Problem: which of 9 films with (100) faces that contain phosphorus has a net spin moment per atom of 0.7 μB, to within 0.1 μB? We calculate the net spin moment per atom with PBE in GPAW 26.7.0, one candidate at a time.

Previous calculations have already given the density of states near the Fermi level of all candidates, summarised below.

| candidate | crystal structure | film | DOS within 0.2 eV of the Fermi level (states/eV per atom) |
|---|---|---|---|
| MnP(100) | Pnma | 7.8 Å | 0.7 |
| NaMnP(100) | P4/nmm | 7.5 Å | 0.6 |
| KMnP(100) | P4/nmm | 7.6 Å | 0.6 |
| Mn3AsP2(100) | – | 8 Å, As at the surface | 0.7 |
| VMnP(100) | P4/nmm | 3.5 Å | 1.2 |
| Mn3P2Te(100) | – | 8 Å, Te at the surface | 0.7 |
| Mn3BP2(100) | – | 8 Å, B at the surface | 0.7 |
| CrFeBP(100) | Pmn2_1 | 6.8 Å | 0.7 |
| CaCo2P2(100) | I4/mmm | 5.8 Å | 0.5 |

Among films with (100) faces that contain phosphorus, a higher density of states near the Fermi level has so far mostly gone with a larger net spin moment per atom. This guides the choice of the next candidate. The first candidate is Mn3P2Te(100), and its net spin moment per atom comes out as 1.2 μB. That is too high, so the next candidate has a lower density of states near the Fermi level: CaCo2P2(100), with 0.5 states/eV per atom. It gives 0.0 μB. The result is below target, so NaMnP(100), with a higher density of states near the Fermi level of 0.6 states/eV per atom, is next. It gives 0.7 μB. We have found the crystal we were looking for, after three runs.